To find which of 11 crystals of space group P4mm reaches a Debye temperature of 418.3 K within 20.0 K, the candidates are calculated one by one with PET-OMAD-S in UPET 0.3.1. Values of the mean nearest-neighbour distance, known from earlier calculations, are collected below for all candidates.

```json
[
  {"candidate": "Ti2Nb2CN3", "mean nearest-neighbour distance (Å)": 2.1090},
  {"candidate": "K2Ca2SbAs", "mean nearest-neighbour distance (Å)": 3.1287},
  {"candidate": "Hf3WCN3", "mean nearest-neighbour distance (Å)": 2.1751},
  {"candidate": "InCuSn", "mean nearest-neighbour distance (Å)": 2.8891},
  {"candidate": "InAuSn2", "mean nearest-neighbour distance (Å)": 3.0542},
  {"candidate": "Zr2Nb2CN3", "mean nearest-neighbour distance (Å)": 2.1898},
  {"candidate": "Hf2Nb2CN3", "mean nearest-neighbour distance (Å)": 2.1703},
  {"candidate": "WSeO6", "mean nearest-neighbour distance (Å)": 1.7205},
  {"candidate": "SrHfSb2Te2", "mean nearest-neighbour distance (Å)": 3.0435},
  {"candidate": "ScAl2InN4", "mean nearest-neighbour distance (Å)": 2.0129},
  {"candidate": "Ti2CuRu", "mean nearest-neighbour distance (Å)": 2.5631}
]
```

Earlier results for crystals of space group P4mm show that those with a larger mean nearest-neighbour distance mostly have a lower Debye temperature. This guides the choice among the candidates. With Zr2Nb2CN3 as the first candidate, the result is 636.6 K. Since the value is too high, a crystal with a larger mean nearest-neighbour distance is chosen next. This is Ti2CuRu, with 2.5631 Å, and it gives 417.1 K. Here the tolerance is met, and this crystal is the one that was looked for.